Our question: among 11 point defects in crystals that contain aluminium, which one has a substitution energy of 2.0 eV, to within 0.2 eV? Each candidate is calculated separately with PBE in VASP.

The table below lists the change in volume per atom of each candidate, taken from earlier calculations.

```
candidate  crystal structure                      defect  change in volume (%)
MgAlGaO4                 R3m  Si-doped, cell of 28 atoms                 4.534
YScAlN3                 P3m1   O-doped, cell of 24 atoms                -0.686
Al5GaN6                   Cm  Sn-doped, cell of 24 atoms                 4.673
Al5InP6                   Cm  Sn-doped, cell of 24 atoms                 2.416
SrAl2Si2               P-3m1  Ba-doped, cell of 30 atoms                 1.334
AlCu6Ir               P4/mmm  Ru-doped, cell of 32 atoms                -0.086
AlInB2P4                 R3m  Si-doped, cell of 32 atoms                 2.762
AlInCu2O4               C2/m  Pb-doped, cell of 32 atoms                 6.559
MgAlInO4                 R3m  Zn-doped, cell of 28 atoms                 0.244
Al6CoRh                P-6m2  Si-doped, cell of 32 atoms                -0.510
AlGa3Sb4                P3m1  As-doped, cell of 32 atoms                -1.392
```

For point defects in crystals that contain aluminium, earlier results suggest that a larger change in volume per atom usually goes with a higher substitution energy. This helps us decide which candidate to try.

1. First up is Sn-doped Al5GaN6, for which we obtain 5.4 eV.
2. Too high. The next candidate should have a smaller change in volume per atom, so we take Ba-doped SrAl2Si2, at 1.334 %, and get 0.2 eV.
3. A linear estimate from the last two results suggests a change in volume per atom of about 2.490 %. Among the crystals still left, Sn-doped Al5InP6 is nearest, at 2.416 %. Its result is 2.0 eV.

This is within the tolerance of the target, so this crystal is the one we were looking for.